Target for Cu3Rh (Cmme): a mean nearest-neighbour distance of 2.4936 Å, within 0.0020 Å. I change the pressure and calculate each setting with PET-OMat-S in UPET. Runs are possible at 0, 2, 4 and 6 GPa and at no other setting.

The first run, at 0 GPa, gives 2.5052 Å.

So far the result is too high. I know that pressure usually brings the atoms closer together, so the next setting to try was 4 GPa. It gave 2.4823 Å.

The linear estimate from the last two runs is about 2.0 GPa. I used 2 GPa, the closest setting, and got 2.4933 Å.

2 GPa gives 2.4933 Å and meets the target of 2.4936 Å. Total: three runs.

For the record, these are all the runs in the order they were made.

```
pressure (GPa),mean nearest-neighbour distance (Å)
0,2.5052
4,2.4823
2,2.4933
```